# Adjustment of the biaxial strain in the (001) plane to reach a chosen band gap for Zn2SiGeN4 (Pc)

The aim here is to find the biaxial strain in the (001) plane at which Zn2SiGeN4 (Pc) has a band gap of 2.52 eV, within 0.02 eV, using PBE+D3 calculations in Quantum ESPRESSO 7.5. Structural relaxation was carried out separately, using PBEsol, before the properties were calculated. Only the settings 0, +0.75, +1.5 and +2.25 % are available for runs in this workflow.

The search begins with a run at 0 %. The result is 2.74 eV. The first run used a setting at the end of the available range, and its result was too high. Only settings on one side therefore remain, and the next to try is +0.75 %, which gives 2.63 eV. A straight line through the last two runs reaches the target at about +1.50 %. The nearest available setting is +1.5 %, which gives 2.52 eV. As this falls within the tolerance, the search is complete after three runs.